We wish to determine the pressure for which GaB3AsN3 (Cm) has a lattice parameter a of 13.4348 Å, allowing a tolerance of 0.0400 Å. Each trial is a calculation with rev-vdW-DF2, carried out in VASP 6.6.1. The admissible settings for a run are 0, 2, 3 and 4 GPa. No other values can be treated.

At 0 GPa, the initial run gives 14.1060 Å.
Because pressure usually shortens the lattice parameters, a result that is too high tells us on which side of the current setting to look. The next run uses 2 GPa and yields 13.6086 Å.
Drawing a straight line through the two most recent points, we expect the target at roughly 2.7 GPa. The closest setting we can use is 3 GPa. It gives 13.4091 Å.
The result therefore meets the target within the tolerance. In total, three runs were needed.